Target: a formation energy of -0.34 eV/atom, with a tolerance of 0.03 eV/atom, from a pool of 14 crystals of space group Pmm2 that contain silicon. We calculate candidates one by one with r2SCAN in VASP 6.6.1. Here is the mean nearest-neighbour distance of each candidate, as found in earlier calculations.

```
candidate     mean nearest-neighbour distance (Å)
Ti3WSi4                                    2.6157
Ti3TaSi4                                   2.6604
ZrTiSi2                                    2.6497
HfTi2VSi4                                  2.5583
ZrWSiGe                                    2.5596
Ti2TaNbSi4                                 2.5938
ZrHfSiGe                                   2.7153
ZrHfNb2Si4                                 2.6272
Si2Ge3SnPbC                                2.2385
HfSiC2                                     1.8342
ZrNbSiGe                                   2.6640
HfTi2MoSi4                                 2.5660
Zr3Hf2Ti3Si8                               2.6427
ZrTi2TaSi8                                 2.5170
```

We can use what is known for crystals of space group Pmm2 that contain silicon. In earlier results, those with a larger mean nearest-neighbour distance mostly had a lower formation energy, so that is how we pick.

1. We start with Si2Ge3SnPbC: 0.34 eV/atom.
2. Above the target, so a larger mean nearest-neighbour distance is next: ZrHfSiGe with 2.7153 Å. Result: -0.53 eV/atom.
3. A straight line through the last two results puts the target at a mean nearest-neighbour distance of about 2.6112 Å. The nearest remaining candidate is Ti3WSi4, at 2.6157 Å, and it gives -0.36 eV/atom.

That is close enough to -0.34 eV/atom. This crystal is the answer, and the search took three runs.